Candidates among crystals of space group I-4 that contain nitrogen for a required band gap

Calculations with PBE in VASP were performed for one candidate at a time, in order to identify among 10 crystals of space group I-4 that contain nitrogen one whose band gap is 2.7 eV, within 0.1 eV.

The following table gives the volume per atom of the candidates, taken from earlier calculations.

```
candidate,volume per atom (Å³)
MgSi2GeN4,11.64
Al5AsN4,12.51
NaAlSi2N4,10.61
ZrSi5N8,10.72
Mg2SiSnN4,12.47
TiSi5N8,10.26
Si2GeSnN4,12.91
GeSn5N8,14.65
Al2GaInN4,12.10
HfSi5N8,10.67
```

Among crystals of space group I-4 that contain nitrogen, a larger volume per atom has been found in earlier results to go mostly with a smaller band gap, and the choice of candidates was guided accordingly. The first candidate is Mg2SiSnN4, whose band gap was calculated as 2.0 eV. A crystal with a smaller volume per atom was needed after this low value, and MgSi2GeN4, at 11.64 Å³, was calculated, giving 0.0 eV. The result for MgSi2GeN4 moved away from the target, contrary to the rule of thumb, so the volume per atom does not alone determine the outcome. The search was continued. As the value fell short of the target, TiSi5N8, whose volume per atom is smaller at 10.26 Å³, was calculated next and gave 2.7 eV. This crystal was therefore identified as the one sought, after three runs.